### Lattice parameter a of InAgSi2O6 (I-42m) as a function of pressure

The question addressed is at which pressure the lattice parameter a of InAgSi2O6 (I-42m) comes to 5.1032 Å, within 0.0050 Å. It is answered with PBE calculations in GPAW 26.7.0. The available settings are limited to 0, 4, 8 and 12 GPa.

At 8 GPa, a value of 5.0297 Å is obtained in the first run.

Because pressure usually shortens the lattice parameters, and the value so far is too low, the search was moved to 0 GPa. A value of 5.1039 Å was found.

The target of 5.1032 Å is thereby met within the tolerance. No further runs are needed.

Interpolated between the calculated points, the setting for exactly 5.1032 Å is about 0.08 GPa.